Using GPAW with HSE06@PBE, we search for the thickness of a film with (11-20) faces at which the band gap of AlBP2 (P3m1) equals 1.44 eV, allowing 0.04 eV. All structures had been relaxed with PBEsol before these calculations. Runs can be performed at 3.5, 7, 10.5 and 13.9 Å, but not at any intermediate setting.

The first calculation, at 7 Å, yields 1.90 eV. That is above the target. A second run, at 3.5 Å, gives 1.91 eV and shows the direction. We reverse direction and run at 10.5 Å, obtaining 1.44 eV. This lies within the tolerance, which completes the search.

Below is a summary of every run so far, listed in the order they were done.

```
thickness (Å)  band gap (eV)
7                       1.90
3.5                     1.91
10.5                    1.44
```